### Finding the biaxial strain in the (0001) plane that gives Al5As4P (R3m) the desired volume per atom

This section follows a search for the biaxial strain in the (0001) plane that brings the volume per atom of Al5As4P (R3m) to 22.38 Å³, with a tolerance of 0.03 Å³, based on revTPSS runs in VASP. Runs are available at -1, -0.5, 0, +0.5 and +1 % and at no other settings, which means the setting in question can only be one of these.

At 0 %, the first value obtained is 22.48 Å³. It is known that stretching a crystal usually gives it more volume. With the current value too high, this pointed the search toward -0.5 %, and the run there gave 22.31 Å³. Here the search stops short of success: the target 22.38 Å³ lies between the results for -0.5 % and 0 %, with no setting in between, and neither result is within the tolerance. The closer one is -0.5 %, at 22.31 Å³, and linear interpolation suggests about -0.29 %.